**The mean nearest-neighbour distance of Sr2TiO4 (I4/mmm) as a function of biaxial strain in the (100) plane**

The question for Sr2TiO4 (I4/mmm) is which biaxial strain in the (100) plane puts its mean nearest-neighbour distance at 2.1111 Å, allowing 0.0020 Å either way. We find out with PBEsol calculations in SIESTA. The settings available for the runs were -1.5, -0.75, 0, +0.75 and +1.5 %, and no others.

The first run, at 0 %, gives 2.1024 Å.

The value so far is too low. Since stretching a crystal usually moves its atoms apart, the next setting should lie on the side that corrects this, so we try +0.75 %, which gives 2.1121 Å.

With this result inside the tolerance, we can stop the search.